The question is at which biaxial strain in the (11-20) plane the band gap of Al2GaN3 (P3m1) reaches 3.530 eV, within 0.020 eV. We answer it with LAK calculations in VASP 6.6.1. Structural relaxation was done beforehand, with PBEsol. Keep in mind that calculations are possible at -1, 0, +1 and +2 % and at no other settings.

We start at 0 % and obtain 3.944 eV. That is too high. With one run we cannot tell which way to go, so a second run is made at -1 %. It gives 3.975 eV. Since the result moved away from the target, we switch sides and run at +2 %, which yields 3.544 eV. This lies within the tolerance around the target of 3.530 eV, so the search ends after three runs.